# Exercise: matching a minimum direct gap within a set of films that contain nitrogen

Suppose a minimum direct gap of 0.9 eV is required, within 0.1 eV. Which of 10 films that contain nitrogen provides it? We calculate candidates one at a time, using VASP 6.6.1 with PBEsol. For each candidate, the mean nearest-neighbour distance from earlier calculations is listed here.

| candidate | crystal structure | film | mean nearest-neighbour distance (Å) |
|---|---|---|---|
| Sc2AlN3(100) | C2/m | 13.8 Å | 2.0656 |
| Ga2PN(11-20) | P3m1 | 3.5 Å | 1.9406 |
| HfWN2O2(010) | Pc | 15.1 Å | 1.9212 |
| Ta2SbN5(001) | – | 10 Å, Sb at the surface | 1.9725 |
| ZnSiN2(11-20) | R3m | 6.1 Å | 1.7497 |
| B4PN3(010) | Cm | 5.2 Å | 1.5122 |
| Al5AsP2N2(11-20) | R3m | 7.1 Å | 2.1007 |
| SiGeN2O(001) | P2_1 | 19.2 Å | 1.6999 |
| YSc2InN4(100) | I4/mmm | 11.6 Å | 2.2450 |
| Ga3AsN2(100) | Imm2 | 3.4 Å | 1.9417 |

Earlier results for films that contain nitrogen show that those with a larger mean nearest-neighbour distance mostly have a smaller minimum direct gap. This guides the choice of the next candidate.

Starting with SiGeN2O(001), the calculation gives a minimum direct gap of 3.0 eV. To bring the value down, YSc2InN4(100) is calculated (mean nearest-neighbour distance 2.2450 Å, larger): 0.9 eV. Here we have found the crystal in question, and no further run is needed.